The share of S replaced by Se is sought at which the lattice parameter a of ReW2MoS8 (single layer) comes to 3.312 Å (tolerance 0.005 Å). Method: MACE-MPA-0 in MACE 0.3.16. Runs are possible only at 0, 12.5, 50, 87.5 and 100 %.

The run at 50 % comes out at 3.254 Å.

The value falls short of the target. A second run at 0 %, to find the direction, gives 3.203 Å.

Wrong direction, so the next run goes to the other side, at 87.5 %: 3.265 Å.

Not far enough yet. Further on, at 100 %, the result is 3.309 Å.

This lies within the tolerance. Done after four runs.